Finding the biaxial strain in the (0001) plane that gives Zn3AlInO6 (R3m) the density we want

At what biaxial strain in the (0001) plane does the density of Zn3AlInO6 (R3m) reach 5.74 g/cm³, to within 0.01 g/cm³? In this example we answer that question with PBEsol calculations in VASP. We are limited to a fixed set of settings here, namely -3, -2, -1 and 0 %, so no other values can be chosen.

Starting at 0 %, we obtain 5.70 g/cm³. So far the value is too low. Since stretching a crystal usually lowers its density, the next setting to try is -1 %, which gives 5.77 g/cm³. The search stops here without a setting that works. For -1 % and 0 %, which sit side by side among the available settings, the results lie either side of 5.74 g/cm³ but both fall outside the tolerance. The better of the two is -1 %, at 5.77 g/cm³. A straight line between them crosses the target at about -0.6 %.